# Determination of the share of Se replaced by S that yields a target mean nearest-neighbour distance in CrGe2Se3 (Immm)

For CrGe2Se3 (Immm), the share of Se replaced by S is sought that yields a mean nearest-neighbour distance of 2.67 Å, with a tolerance of 0.01 Å. Answers are obtained from r2SCAN calculations carried out with VASP 6.6.1. Calculations could be carried out only at 0, 33.3, 66.7 and 100 %.

We begin at 33.3 %, which gives 2.64 Å.

Because the value is too low and one run alone does not reveal which way to proceed, a second calculation at 100 % is carried out. It returns 2.58 Å.

Reversing direction after the unfavourable step, we perform a run at 0 %, which gives 2.71 Å.

The search concludes without a suitable setting. Between the neighbouring settings 0 % and 33.3 % the result passes through the target of 2.67 Å, yet neither value is within the tolerance. Of the two, 33.3 % comes closest, with 2.64 Å, and a linear estimate places the target at roughly 19 %.